# Screening crystals of four elements for a target minimum direct gap

Which of 10 crystals of four elements has a minimum direct gap of 3.39 eV, within 0.10 eV? Runs with PBE in CP2K 2026.2 test one candidate at a time.

Table: formation energy for each candidate, from earlier calculations.

\begin{tabular}{lrr}
\hline
candidate & structure & formation energy (eV/atom) \\
\hline
Ge3SnSe2S2 & Imm2 & -0.270 \\
Zr2HfSnO8 & C222 & -2.929 \\
NaYZnN2 & I4mm & -0.565 \\
AlGaSbP & R3m & -0.256 \\
BaSrZr2O6 & Pmm2 & -3.277 \\
Ba2VSbO6 & Amm2 & -2.348 \\
ZrAl2PbO6 & Imm2 & -2.570 \\
Sr2HfSi2O8 & P4bm & -3.061 \\
Mg4ZrHfO8 & C2/m & -2.930 \\
Li3SbTe4O12 & P1 & -1.165 \\
\hline
\end{tabular}

The choice uses a trend seen before in crystals of four elements. Crystals of this kind with a higher formation energy mostly have a smaller minimum direct gap. Run 1 is for Ge3SnSe2S2. It gives 0.42 eV. Below the target. Next candidate: Zr2HfSnO8, with a lower formation energy of -2.929 eV/atom. Result: 3.78 eV. A straight line through the last two results puts the target at a formation energy of about -2.620 eV/atom. Closest among those left is ZrAl2PbO6 (-2.570 eV/atom), which gives 3.16 eV. Search ended. Based on the results so far and the search rule, the wanted crystal should have a formation energy between -2.929 eV/atom and -2.570 eV/atom. No untried candidate lies in this range. The closest result was that of ZrAl2PbO6, with 3.16 eV.